## Finding a crystal with a chosen band gap among crystals of space group Pbcn

Out of 13 crystals of space group Pbcn, we look for one with a band gap of 4.84 eV, within 0.20 eV, and compute the band gap one candidate at a time with r2SCAN in GPAW 26.7.0. The table gives the mean atomic mass of each candidate, which we know from the start:

<table>
<tr><th>candidate</th><th>mean atomic mass (u)</th></tr>
<tr><td>MgH2</td><td>8.77</td></tr>
<tr><td>W2C</td><td>126.56</td></tr>
<tr><td>ZrO2</td><td>41.07</td></tr>
<tr><td>TiO2</td><td>26.62</td></tr>
<tr><td>SnO2</td><td>50.24</td></tr>
<tr><td>HfO2</td><td>70.16</td></tr>
<tr><td>WO2</td><td>71.95</td></tr>
<tr><td>CdCl2</td><td>61.10</td></tr>
<tr><td>PbSe2</td><td>121.71</td></tr>
<tr><td>SiO2</td><td>20.03</td></tr>
<tr><td>GeO2</td><td>34.88</td></tr>
<tr><td>VO2</td><td>27.65</td></tr>
<tr><td>PbO2</td><td>79.73</td></tr>
</table>

For crystals of space group Pbcn, earlier results tell us something useful: when the mean atomic mass is higher, the band gap is mostly smaller. So we let the mean atomic mass steer the search. We try W2C first and find 0.00 eV. That is too low, so we pick a crystal with a lower mean atomic mass: ZrO2, at 41.07 u, which gives 4.85 eV. Here we find it: this is the crystal we are after.